## Selection of a crystal from crystals of space group I-4 that contain selenium by its longitudinal speed of sound

Target: a longitudinal speed of sound of 3.67 km/s, within 0.03 km/s. Candidates: 11 crystals of space group I-4 that contain selenium. Each is calculated in turn with PBEsol in VASP.

For each candidate, the mean nearest-neighbour distance was calculated earlier. The table below collects these values.

```
candidate    mean nearest-neighbour distance (Å)
Al2CdSe4                                  2.4396
Al2CuAuSe4                                2.4251
BPSe4                                     2.0864
GaInCu2Se4                                2.4225
AlInCdSe4                                 2.4714
LiCdAgSiSe4                               2.4029
ZnAl2Se4                                  2.4137
Cd5Te4Se                                  2.7286
GaCuSiSe4                                 2.3331
BeSeO4                                    1.6338
Ga2CdSe4                                  2.4533
```

For crystals of space group I-4 that contain selenium, earlier results link the mean nearest-neighbour distance to the longitudinal speed of sound. A larger mean nearest-neighbour distance mostly means a lower longitudinal speed of sound. Candidates are chosen accordingly. The first candidate is BeSeO4. Its longitudinal speed of sound comes out as 4.47 km/s. Since the value is too high, GaCuSiSe4 follows. Its mean nearest-neighbour distance of 2.3331 Å is larger. The calculation gives 3.95 km/s. The last two results define a straight line. It reaches the target near a mean nearest-neighbour distance of 2.7096 Å. Cd5Te4Se is the nearest candidate left, at 2.7286 Å. It gives 3.28 km/s. The target should lie near a mean nearest-neighbour distance of 2.4984 Å, by a straight line through the last two results. AlInCdSe4 has 2.4714 Å, the nearest value left. The calculation gives 3.36 km/s. Since the value is too low, LiCdAgSiSe4 follows. Its mean nearest-neighbour distance of 2.4029 Å is smaller. The calculation gives 3.67 km/s. This crystal is the one sought. The search ends after five runs.